The question is at which strain along [001] under uniaxial stress the transverse strain of CoIrSi2 (P2_1) reaches -0.42 %, within 0.09 %. I answered it with PBE calculations in VASP 6.6.1. At the moment the only settings I can compute are -2.4, -1.2, +1.2 and +2.4 %.

At -1.2 %, the first result is 0.46 %. Right now the value is too high. Since a crystal that is stretched in one direction usually shrinks across it, I moved to +2.4 %. The value there is -0.83 %. The linear estimate from the last two runs is about +1.3 %. I used +1.2 %, the closest setting, and got -0.44 %. That result meets the target within the tolerance. No further runs are needed.